The question is which strain along [010] under uniaxial stress gives Si5GeN8 (Pm) a minimum direct gap of 4.645 eV, allowing a deviation of 0.010 eV. I answer it with VASP, at the r2SCAN level. I can only run calculations at the following settings: -1, 0, +1 and +2 %.

I start at 0 % and obtain 4.830 eV. The value is above the target. A single run does not tell me the direction, so I try +2 % next and get 4.649 eV. This is within the tolerance, so I stop here.